For Ga2TeSe (P-6m2), where does the lattice parameter c hit 16.19 Å, to within 0.01 Å, as we vary the share of Te replaced by S? We find out with PBE+D3(BJ) in GPAW. Keep in mind, though, that runs are possible at 0, 33.3, 66.7, 83.3 and 100 % and nowhere in between.

Beginning at 83.3 %, the result is 15.81 Å.

That's below the target. Since one run can't tell us the direction, we add a run at 33.3 %, which gives 16.18 Å. That result is within the tolerance, and the search ends.